For LaAl2 (cubic Laves), which pressure gives a mean nearest-neighbour distance of 2.9761 Å, within 0.0040 Å? Each run is a PBEsol calculation in VASP. The set of possible settings is fixed. It consists of 0, 1.5, 3, 4.5 and 6 GPa.

At 0 GPa, the first run gives 3.0144 Å.

Because pressure usually brings the atoms closer together and the current value is too high, the next setting to try is 3 GPa. This yields 2.9755 Å.

The target was 2.9761 Å. This result is within the tolerance, so the search ends.